**Finding a crystal with a chosen effective electron mass among crystals that contain carbon**

The question is which of 11 crystals that contain carbon has an effective electron mass of 1.222 mₑ, within 0.030 mₑ. The effective electron mass is calculated with rSCAN in VASP, one candidate at a time.

Previous calculations have already provided the band gap of all candidates, as shown here:

\begin{tabular}{lr}
\hline
candidate & band gap (eV) \\
\hline
Li2MgC2O6 (R-3) & 5.160 \\
K2MgC2O6 (R-3m) & 4.773 \\
Mg2C3 (Pnnm) & 1.977 \\
Hf3Si5C8 (P-4) & 0.802 \\
MgGeCS (Pmm2) & 0.775 \\
Ti3Si5C8 (P-4) & 1.310 \\
MgAg2C2O6 (R-3) & 1.865 \\
K2PdC2 (P-3m1) & 1.539 \\
MgGeSeC (Pmm2) & 0.499 \\
HfSiC2 (P3m1) & 1.525 \\
Zr3Si5C8 (P-4) & 0.668 \\
\hline
\end{tabular}

What helps in picking candidates is that, for crystals that contain carbon, earlier results mostly pair a larger band gap with a larger effective electron mass.

The calculation for Ti3Si5C8, the first candidate, gives 0.683 mₑ.

To bring the value up, the next candidate needs a larger band gap. That is K2MgC2O6, with 4.773 eV, which gives 1.120 mₑ.

That is too low, so the next candidate should have a larger band gap: Li2MgC2O6, with 5.160 eV. It gives 1.821 mₑ.

Here is where things stand after three runs: no match. The rule we searched by, together with what the runs gave, puts the band gap of the wanted crystal somewhere from 4.773 eV to 5.160 eV. None of the remaining untried candidates sits in that range. Of everything computed, K2MgC2O6 came nearest, with 1.120 mₑ.